**The share of Ga replaced by In that gives Sc2GaN3 (P-3m1) a chosen volume per atom**

For Sc2GaN3 (P-3m1), the volume per atom depends on share of Ga replaced by In. The aim is a value of 10.7 Å³, within 0.1 Å³. The calculations are done with PET-OMat-S+D3(BJ) in UPET. The settings at which a calculation may be performed are restricted to 0, 33.3, 66.7 and 100 %.

The first run is at 66.7 %. It gives 11.4 Å³. This is too high. One run does not show which way to go. So the second run is at 0 %. It gives 10.7 Å³. The target is met within the tolerance. That ends the search after two runs.